The elastic constant C12 of GaBAs2 (R3m) should come to 42 GPa, within 1 GPa. I searched for the biaxial strain in the (0001) plane that does this, using PBEsol in Quantum ESPRESSO. The calculations can only be done at 0, +0.8, +1.6 and +2.4 %, so those are the values to pick from.

The first run, at 0 %, gave 45 GPa. The value from the first run was too high, and that run already used an extreme setting. So the search can only go one way. +1.6 % comes next and gives 38 GPa. Drawing a straight line through the last two points gives about +0.69 %. The closest I could run was +0.8 %, which gave 42 GPa. This lies within the tolerance of the target. The search took three runs.